# A search over the pressure for a given minimum direct gap of MgO (rock salt)

Using G0W0@PBE in VASP, we searched for the pressure at which the minimum direct gap of MgO (rock salt) equalled 7.48 eV within 0.02 eV. Before these calculations, the crystal structures had been relaxed with PBEsol. Only 0, 1.5, 3 and 4.5 GPa were open to calculation, so the answer had to be chosen from among these values.

The search started with a run at 0 GPa, which gave 7.16 eV. With the first run at the end of the available range and its result too low, every remaining candidate lay on one side. We took 3 GPa next and obtained 7.38 eV. According to a straight line through the two latest points, the target lay near 4.4 GPa. A run at 4.5 GPa, as close to this as possible, gave 7.49 eV. The value was within the tolerance of the target, which ended the search.